Target density of Ca4BiPO (I4mm): scan over biaxial strain in the (100) plane

The question was at which biaxial strain in the (100) plane the density of Ca4BiPO (I4mm) would come to 3.999 g/cm³, with a tolerance of 0.005 g/cm³. Calculations with PET-MAD-S 1.6 in UPET were used to answer it. Only the settings -0.5, 0, +0.5 and +1 % were accessible to the calculations.

A first run was made at 0 %. It gave 4.063 g/cm³. The result was too high, and it is known that stretching a crystal usually lowers its density. The search therefore moved to +0.5 %, which gave 4.032 g/cm³. From the last two runs, a linear estimate placed the target near +1.03 %. We used the closest available setting, +1 %, and obtained 4.002 g/cm³. That result was close enough to 3.999 g/cm³, so the search stopped after three runs.